## Search of crystals of four elements for a target maximum zone-centre phonon frequency without LO shift

Objective: identify which of 11 crystals of four elements has a maximum zone-centre phonon frequency without LO shift of 237.89 cm⁻¹, within 20.00 cm⁻¹. The maximum zone-centre phonon frequency without LO shift is calculated with AM05 in VASP 6.6.1, one candidate at a time.

Known mean nearest-neighbour distances of the candidates, from earlier calculations, are as follows.

| candidate | structure | mean nearest-neighbour distance (Å) |
|---|---|---|
| Ga3CuP2Se2 | P-4m2 | 2.366 |
| Ca2TiSnO6 | P4/mmm | 2.098 |
| TiTaAlW | F-43m | 2.746 |
| ScPb2BiO6 | Fm-3m | 2.231 |
| InTlSeS | R3m | 2.819 |
| Ti2Pt2SiGe | P-4m2 | 2.536 |
| CaPbPBr | Pmm2 | 2.728 |
| GaTlSeS | R3m | 2.686 |
| TiGe2SnO6 | P4/mmm | 2.088 |
| TiAlWMo | F-43m | 2.705 |
| TiAlRuW | F-43m | 2.675 |

Earlier results for crystals of four elements show that a larger mean nearest-neighbour distance mostly goes with a lower maximum zone-centre phonon frequency without LO shift. This guides the choice among crystals of four elements.

Candidate 1: CaPbPBr. Result: 292.20 cm⁻¹. The result is above the target, so the next candidate has a larger mean nearest-neighbour distance: InTlSeS, at 2.819 Å. It gives 222.76 cm⁻¹. This crystal is the one sought. The search is complete.